Using GPAW 26.7.0 with r2SCAN, the band gap is calculated for one candidate at a time, to find which of 11 crystals that contain oxygen has a value of 3.169 eV, within 0.200 eV. Earlier calculations give the formation energy for every candidate, as shown in the following table.

| candidate | formation energy (eV/atom) |
|---|---|
| Ba2TaBiO6 (Amm2) | -2.626 |
| Y2Ti2O7 (Fd-3m) | -3.648 |
| NaNbO3 (cubic perovskite) | -2.732 |
| TaAsO (P2_1/c) | -1.380 |
| Ba4Zr2HfTiO12 (I4mm) | -3.542 |
| KSrTaNbO6 (F-43m) | -3.032 |
| CaTiO3 (Amm2) | -3.367 |
| SrZrO3 (cubic perovskite) | -3.560 |
| ZnSn2PbO6 (R3) | -1.581 |
| TiGe2O6 (C222) | -2.165 |
| WPb3O6 (Fm-3m) | -1.482 |

Earlier results for crystals that contain oxygen show that those with a higher formation energy mostly have a lower value of the band gap. This was used to guide the choice of candidates.

KSrTaNbO6 is calculated first, with a result of 0.000 eV.

Since the result is below the target, a crystal with a lower formation energy is chosen next. This is Y2Ti2O7, whose formation energy is -3.648 eV/atom, and it gives 3.296 eV.

The result is within the tolerance, which means this crystal is the answer, found after two runs.